# Search among crystals of space group C2/m that contain sulfur for a crystal with a prescribed transverse speed of sound

We sought which of 13 crystals of space group C2/m that contain sulfur has a transverse speed of sound of 1.693 km/s, within 0.070 km/s, calculating the transverse speed of sound one candidate at a time with MACE-MPA-0 in MACE.

Each candidate's mean atomic mass, known in advance, is listed below.

\begin{tabular}{lr}
\hline
candidate & mean atomic mass (u) \\
\hline
Cd2SeSO8 & 39 \\
Li2YScS4 & 34 \\
LaLuS3 & 82 \\
Mg4ZnS5 & 32 \\
LaLuTl2S4 & 106 \\
Sn4TeSeS2 & 93 \\
Al2NiS4 & 34 \\
Na2LaLuS4 & 61 \\
K2LaLuS4 & 65 \\
Rb2LaLuS4 & 77 \\
Mg6Se5S & 48 \\
Ta2S5 & 75 \\
Pb6Se5S & 139 \\
\hline
\end{tabular}

Since earlier results for crystals of space group C2/m that contain sulfur show that a higher mean atomic mass mostly goes with a lower transverse speed of sound, the candidates are chosen with this in mind.

1. The search starts with LaLuTl2S4, which yields a transverse speed of sound of 1.844 km/s.
2. As the result is too high, Pb6Se5S was taken next because of its higher mean atomic mass, 139 u, and it gives 1.681 km/s.

The search therefore ends with this crystal, which is the one that was sought.